For Ca2BrN (R-3m), we want a mean nearest-neighbour distance of 2.609 Å (within 0.001 Å) and ask which biaxial strain in the (0001) plane gives it. Calculations with PBEsol in Quantum ESPRESSO 7.5 were used to find out. Our choice was restricted to the settings we could actually run, which were 0, +0.75, +1.5 and +2.25 %.

The run at 0 % comes out at 2.590 Å. Since stretching a crystal usually moves its atoms apart and our value was too low, it made sense to try +0.75 % next. That run gave 2.599 Å.

The linear estimate from the last two runs is about +1.58 %. We used +1.5 %, the nearest available setting, which gives 2.609 Å. That lies within the tolerance of the target, so no more runs are needed.